The question is at which biaxial strain in the (0001) plane the density of Li2TaNbO6 (R3) reaches 5.897 g/cm³, to within 0.007 g/cm³. We answer it by calculation with PBEsol in VASP. The calculations are limited to a fixed set of settings, namely -1.5, -1, -0.5 and 0 %, and no values in between are available.

The first run, at -0.5 %, gives 5.801 g/cm³.

The value so far is too low. Since stretching a crystal usually lowers its density, the next setting should lie on the side this indicates, and so we take -1 %, which gives 5.849 g/cm³.

The straight line through the two most recent results crosses the target close to -1.50 %. So we run at -1.5 %, the nearest setting, and get 5.897 g/cm³.

This is within the tolerance, and the search is complete after three runs.